Among 13 crystals that contain magnesium, we look for one with a minimum direct gap of 5.07 eV within 0.10 eV. PBEsol calculations in VASP 6.6.1 handle one candidate after the other. From earlier calculations, the volume per atom of every candidate is known:

| candidate | structure | volume per atom (Å³) |
|---|---|---|
| Mg3Te2Se | Imm2 | 30.782 |
| MgHfO3 | R-3 | 11.344 |
| MgZn2O3 | Cc | 11.855 |
| MgS | rock salt | 17.350 |
| MgS2 | Pa-3 | 18.575 |
| MgHg2PbS4 | P3m1 | 26.689 |
| CsRbMgSe2 | P-4m2 | 34.541 |
| K2MgHfO4 | C2/m | 13.365 |
| Mg3Se2S | I-4m2 | 24.883 |
| MgZnAsI | P3m1 | 29.373 |
| LiMgAs | Pnma | 19.558 |
| Mg2GePbO4 | Cm | 13.128 |
| Mg2Cd2TeS3 | P3m1 | 25.852 |

This trend holds for crystals that contain magnesium in earlier results: as the volume per atom gets larger, the minimum direct gap mostly gets smaller. It guides which candidate comes next. MgHg2PbS4 comes first and gives a minimum direct gap of 0.45 eV. The result falls short of the target. We pick MgHfO3, with a smaller volume per atom of 11.344 Å³, and obtain 5.03 eV. That matches the target of 5.07 eV within the tolerance, and the search ends after two runs.